The aim is to find the biaxial strain in the (11-20) plane that brings the strain normal to the plane of Mg3Sb2 (P-3m1) to -0.8 %, to within 0.1 %. Each run is a calculation with PBEsol in VASP. Calculations are available only at -1, -0.5, +0.5 and +1 %.

The calculation at -1 %, the first in the series, gives 0.9 %. So far the value is too high. It is known that a crystal that is stretched in a plane usually gets thinner across it, and this points to +0.5 % as the next setting. The calculation there gives -0.4 %.

On a straight line through the last two runs, the target falls at roughly +0.96 %. The next run is therefore at +1 %, which gives -0.8 %. Since the value is now within the tolerance, no further runs are needed. The search took three runs in all.